Which of 13 crystals of space group I4mm has an effective electron mass of 0.53 mₑ, within 0.02 mₑ? I calculate the effective electron mass with PBEsol in GPAW 26.7.0, one candidate at a time.

For each candidate, the band gap is available from earlier calculations:

| candidate | band gap (eV) |
|---|---|
| ZrTiGe2O6 | 1.460 |
| Ba2Ca2BiAsS | 0.371 |
| Cs2Au2I5Cl | 0.404 |
| ZrSnPb2O6 | 2.264 |
| HfWO5 | 1.463 |
| Na4Zn4SiSe2C | 0.874 |
| Cs2AlInBrCl5 | 2.421 |
| Ca4BiSbO | 0.830 |
| LaLuMgO4 | 2.849 |
| ZrHfPb2O6 | 2.111 |
| Cs2SnPbBrCl5 | 1.187 |
| Cs2SiCl5F | 3.693 |
| Ba4I3ClF4 | 4.054 |

For crystals of space group I4mm, a larger band gap has mostly gone with a larger effective electron mass in earlier results, and this guided my choice. My first calculation is for ZrSnPb2O6 and gives 0.32 mₑ. To bring the value up, I pick Cs2SiCl5F, with a larger band gap (3.693 eV), and get 0.66 mₑ. A straight line through the last two results puts the target at a band gap of about 3.147 eV. Of the remaining candidates, LaLuMgO4 comes nearest (2.849 eV), and it gives 0.54 mₑ. It matches the target of 0.53 mₑ, so the search ends with this crystal.